The minimum direct gap of crystals that contain tin: looking for a match

Among 12 crystals that contain tin, the search is for a crystal with a minimum direct gap of 2.9 eV, allowing 0.1 eV. Each candidate's minimum direct gap is computed in turn with r2SCAN in VASP.

Previous calculations have established the mean nearest-neighbour distance of all the candidates, which are summarised in the table below.

```
candidate    structure  mean nearest-neighbour distance (Å)
HfGeSn2N4           Cm                                1.984
MgSnO3             R-3                                2.040
K2SnAs2           Ibam                                2.933
HfSn5N8            I-4                                2.047
MgAg2SnS4        I-42m                                2.457
MgSn2O3           Cmm2                                2.061
Au2HgSnSe3S         Cm                                2.449
Ga4SnSe7            Pc                                2.428
CsKSnH6O6           R3                                1.297
Ag2SnBr6         Fm-3m                                2.816
CdSnPbS3          P3m1                                2.842
HfSiSn2O8         Immm                                1.907
```

In crystals that contain tin, as earlier calculations show, a larger mean nearest-neighbour distance mostly coincides with a smaller minimum direct gap. The search takes this tendency as its guide.

1. The first candidate is K2SnAs2, whose minimum direct gap comes out as 1.4 eV.
2. Since the value is too low, the next candidate should have a smaller mean nearest-neighbour distance. Ga4SnSe7, with 2.428 Å, gives 2.2 eV.
3. Linear estimation gives a mean nearest-neighbour distance of about 1.986 Å for the target. Among the candidates left, HfGeSn2N4 lies nearest at 1.984 Å, and its result is 1.8 eV.
4. With HfGeSn2N4, the value moved in the wrong direction, a reminder that the mean nearest-neighbour distance is only a rough guide. The search proceeds. Since the value is too low, the next candidate should have a smaller mean nearest-neighbour distance. CsKSnH6O6, with 1.297 Å, gives 4.4 eV.
5. The last result lies above the target, which points to a crystal with a larger mean nearest-neighbour distance. HfSiSn2O8, at 1.907 Å, produces 2.9 eV.

With this value close to 2.9 eV, the search has found its crystal after five runs.